**Finding the pressure at which Mg3Al2O6 (R3m) reaches a target volume per atom**

To locate the pressure at which Mg3Al2O6 (R3m) attains a volume per atom of 9.868 Å³ within 0.030 Å³, we performed rigid-ion Morse calculations in LAMMPS at several settings. Within the present set of calculations, the setting can take only the values 0, 4, 8 and 12 GPa, and values in between are not accessible.

A first calculation at 0 GPa gives a value of 10.472 Å³. As the current result is too high and pressure lowers the volume per atom, the search continues on the side this indicates, with 8 GPa. That run gives 10.040 Å³. The linear estimate from the last two runs places the target at roughly 11.2 GPa, so the next run is made at 12 GPa, the nearest setting available. It gives 9.857 Å³. That is close enough to the target, so the search stops at this point, having taken three runs.